For AlGaSbAs (P3m1), which pressure brings the lattice parameter c to 27.2936 Å, give or take 0.0200 Å? We find out by running PBEsol in VASP 6.6.1. Only the settings 0, 1, 2 and 4 GPa can actually be computed here.

We start at 0 GPa and get 27.4432 Å.

We are too high at the moment. Recall that pressure usually shortens the lattice parameters. Following that, we try 1 GPa next, which gives 27.3051 Å. That meets the target, so we stop after two runs.